Looking for the strain along [0001] under uniaxial stress that gives CdAs2O6 (P-31m) a volume per atom of 11.455 Å³ (within 0.009 Å³). Using PET-OMAD-S in UPET 0.3.1. We can compute at 0, +0.75, +1.5 and +2.25 % and at no other settings.

Initial setting 0 %. Got 11.334 Å³. So far the value is too low. We know that stretching a crystal usually gives it more volume. That points to +1.5 %, which gives 11.451 Å³. That is within the tolerance. We stop here.